### A target mean nearest-neighbour distance among crystals that contain manganese

Which of 9 crystals that contain manganese has a mean nearest-neighbour distance of 2.5178 Å, within 0.0200 Å? We calculate the mean nearest-neighbour distance for one candidate at a time with PBEsol in VASP.

Each candidate's mean atomic mass is already available. The table lists it.

```
candidate,mean atomic mass (u)
LiMg2Mn3O8 (R3m),24.88
Mn3CoB4 (Pm),33.37
CaMgMn2Bi4 (Pmm2),126.27
Mn2CoNiSi2 (P-3m1),47.28
MnCo2Pt (Pmmm),91.97
Mn2Ag2SbAs (P4mm),87.05
MnSe (zinc blende),66.95
V3Mn3SnPb (P-6m2),80.44
Mn3Co5 (P3m1),57.43
```

For crystals that contain manganese, earlier results link a higher mean atomic mass to a larger mean nearest-neighbour distance in most cases. The choice of candidates follows this rule.

Starting with LiMg2Mn3O8, we get 1.9198 Å. The result falls short of the target. We pick a crystal with a higher mean atomic mass, Mn2Ag2SbAs at 87.05 u, and obtain 2.5865 Å. A straight line through the last two results puts the target at a mean atomic mass of about 80.64 u. Of those left, V3Mn3SnPb comes nearest (80.44 u), and it gives 2.5216 Å. The search ends with this crystal, which meets the target after three runs.